# Candidates for a target density among crystals that contain hafnium

The task is to find which of 9 crystals that contain hafnium has a density of 6.410 g/cm³, within 0.080 g/cm³. Single-candidate runs with MACE-MPA-0+D3(BJ) in MACE 0.3.16 are used.

The mean atomic mass of each candidate is already known:

```
candidate   structure  mean atomic mass (u)
Zr5HfN6O3          Cm                  51.1
CaHf2PbO6      P4/mmm                  70.0
SrSc2HfO6      P4/mmm                  45.2
BaSrZrHfO6     P4/nmm                  59.1
Zr2HfGeO8        Imm2                  46.8
Hf2GeSnO8          Pm                  56.4
HfTiPb2O6        Amm2                  73.7
SrHfAl2O6         R32                  41.6
Hf2SeS3          P3m1                  88.7
```

In earlier results for crystals that contain hafnium, mean atomic mass and density mostly rise together, with a higher mean atomic mass corresponding to a higher density. Candidates are chosen accordingly.

1. SrSc2HfO6 is taken first. Result: 5.930 g/cm³.
2. Too low. Moving to a higher mean atomic mass, Zr5HfN6O3 (51.1 u) is calculated next and gives 6.985 g/cm³.
3. Linear estimate from the last two points: target at a mean atomic mass of about 47.9 u. Closest remaining candidate: Zr2HfGeO8, at 46.8 u. Result: 6.433 g/cm³.

This is within the tolerance of the target, so this crystal is the one sought.